The task is to find the biaxial strain in the (10-10) plane that brings the maximum zone-centre phonon frequency without LO shift of Ga2InAs3 (P3m1) to 249 cm⁻¹, within 1 cm⁻¹. Each run uses PBEsol in the unnamed code. Runs are possible at -0.8, 0, +0.8 and +1.6 % only.

At 0 %, the first calculation gives 254 cm⁻¹. That exceeds the target. To learn which way to go, a second run at +1.6 % follows and returns 245 cm⁻¹. By a linear estimate from the last two runs, the target lies at about +0.89 %. At the nearest setting, +0.8 %, the result is 249 cm⁻¹. This lies within the tolerance, so the search stops here.